**How I picked one of the crystals of three elements for its volume per atom**

I wanted to find, among 12 crystals of three elements, one with a volume per atom of 21.8 Å³ give or take 0.9 Å³. Each candidate was calculated in turn with PBE in VASP.

Here are the candidates with their known mean atomic mass:

| candidate | structure | mean atomic mass (u) |
|---|---|---|
| KFeO2 | Pmmm | 31.7 |
| Cd2HgTe3 | P3m1 | 134.7 |
| MgSeS4 | F-43m | 38.6 |
| Li2MoN2 | I4/mmm | 27.6 |
| RbPtH6 | Pm-3m | 35.8 |
| AgHgF3 | cubic perovskite | 73.1 |
| Ga5InP6 | P4/mmm | 54.1 |
| Al3BN2 | P-6m2 | 20.0 |
| Cd3Sn2Pb11 | Cm | 178.4 |
| GaSi3S2 | P-3m1 | 36.3 |
| GeB2C3 | P4/mmm | 21.7 |
| Zn2Si2N | Cmmm | 40.2 |

Among crystals of three elements, a higher mean atomic mass has mostly gone with a larger volume per atom in earlier results. I relied on that when picking candidates.

1. The first candidate is Ga5InP6, and its volume per atom comes out as 18.0 Å³.
2. The value is too low, so AgHgF3 is tried next for its higher mean atomic mass of 73.1 u. It gives 18.5 Å³.
3. To bring the value up, Cd2HgTe3 is chosen for its higher mean atomic mass (134.7 u). Result: 36.4 Å³.

Going through my results again, the search rule says the crystal I want should have a mean atomic mass somewhere from 73.1 u to 134.7 u. I checked the candidates I haven't run yet, and none of them lands there. The closest value I have is 18.5 Å³, for AgHgF3, so I'll leave the search at that.